This search concerns AlB3N4 (Pmm2). We want its lattice parameter a to come to 2.5969 Å, within 0.0005 Å, by choosing the pressure. Each setting is calculated with CHGNet 0.3.0+D3(BJ) in the chgnet package. Only a fixed set of settings is available. These are 0, 1, 2, 3 and 4 GPa.

The first setting tried is 0 GPa. It yields 2.6088 Å. The last result was too high. The next step follows from the fact that pressure usually shortens the lattice parameters. We therefore try 2 GPa. The run gives 2.5998 Å. The last two runs give a linear estimate of about 2.6 GPa. The nearest available setting is 3 GPa. There we get 2.5968 Å. The tolerance is met. The search took three runs in total.

Every run from this section appears in the following table. The rows follow the order of the runs.

| pressure (GPa) | a (Å) |
|---|---|
| 0 | 2.6088 |
| 2 | 2.5998 |
| 3 | 2.5968 |